Finding the strain along [010] under uniaxial stress that gives Sr2Tl2CuO6 (Cmce) the wanted volume per atom

So here's the problem: for Sr2Tl2CuO6 (Cmce), what strain along [010] under uniaxial stress gives a volume per atom of 14.29 Å³, to within 0.01 Å³? We'll work it out with PBEsol calculations in VASP 6.6.1. Runs exist for -2.4, -1.6, -0.8 and 0 %. Those are the only settings we can pick from.

So first we try 0 %. That gives 14.34 Å³. The current value is too high. It is known that stretching a crystal usually gives it more volume. Following that, the next setting is -1.6 %, with a result of 14.25 Å³.

A linear estimate from the last two points puts the target near -0.89 %. So we go to -0.8 %, the closest available setting, and get 14.30 Å³. This result is within the tolerance, which ends the search.

The table below gathers the runs we just walked through, listed in the order they were done.

| strain (%) | volume per atom (Å³) |
|---|---|
| 0 | 14.34 |
| -1.6 | 14.25 |
| -0.8 | 14.30 |